**Identifying a crystal with a given density of states near the Fermi level among films that contain niobium**

To determine which of 15 films that contain niobium has a density of states near the Fermi level of 0.428 states/eV per atom (tolerance 0.030 states/eV per atom), successive PBE calculations were performed in the unnamed code, one candidate at a time. Values of mean nearest-neighbour distance for each candidate, taken from earlier calculations, are listed below.

```json
[
  {"candidate": "Ta3Nb2Si10(0001)", "crystal structure": "–", "film": "11 Å, Nb at the surface", "mean nearest-neighbour distance (Å)": 2.59},
  {"candidate": "Zr2NbMoC4(010)", "crystal structure": "C2/m", "film": "6.4 Å", "mean nearest-neighbour distance (Å)": 2.10},
  {"candidate": "NbW2MoSi8(100)", "crystal structure": "–", "film": "9 Å, Nb at the surface", "mean nearest-neighbour distance (Å)": 2.56},
  {"candidate": "HfNb2VC4(11-20)", "crystal structure": "R3m", "film": "4.7 Å", "mean nearest-neighbour distance (Å)": 2.12},
  {"candidate": "Nb2VSn(010)", "crystal structure": "Ama2", "film": "11.0 Å", "mean nearest-neighbour distance (Å)": 2.59},
  {"candidate": "NbMo2CN2(11-20)", "crystal structure": "P3m1", "film": "5.8 Å", "mean nearest-neighbour distance (Å)": 2.07},
  {"candidate": "Ti5Nb(010)", "crystal structure": "Cm", "film": "4.3 Å", "mean nearest-neighbour distance (Å)": 2.67},
  {"candidate": "TiNb3C2N2(11-20)", "crystal structure": "P-6m2", "film": "6.1 Å", "mean nearest-neighbour distance (Å)": 2.06},
  {"candidate": "Hf2NbSi6(110)", "crystal structure": "–", "film": "11 Å, Nb at the surface", "mean nearest-neighbour distance (Å)": 2.52},
  {"candidate": "HfNbAl6(010)", "crystal structure": "C2/m", "film": "5.8 Å", "mean nearest-neighbour distance (Å)": 2.72},
  {"candidate": "TaNbC2(10-10)", "crystal structure": "–", "film": "8 Å, C at the surface", "mean nearest-neighbour distance (Å)": 2.19},
  {"candidate": "NbMo3Si2Ge2(100)", "crystal structure": "–", "film": "10 Å, Nb at the surface", "mean nearest-neighbour distance (Å)": 2.53},
  {"candidate": "Nb2CN(100)", "crystal structure": "Imm2", "film": "7.5 Å", "mean nearest-neighbour distance (Å)": 2.14},
  {"candidate": "HfNbO4(100)", "crystal structure": "Pmmn", "film": "3.6 Å", "mean nearest-neighbour distance (Å)": 1.98},
  {"candidate": "Nb3CN2(11-20)", "crystal structure": "P-6m2", "film": "9.0 Å", "mean nearest-neighbour distance (Å)": 2.15}
]
```

The selection relied on a trend seen in earlier results for films that contain niobium, in which a larger mean nearest-neighbour distance usually accompanies a higher density of states near the Fermi level. For the first candidate, HfNbAl6(010), the calculation gave 0.724 states/eV per atom. With the result above the target, the search moved to Hf2NbSi6(110), whose mean nearest-neighbour distance is smaller at 2.52 Å, and obtained 0.452 states/eV per atom. This crystal thus satisfies the target of 0.428 states/eV per atom and concludes the search.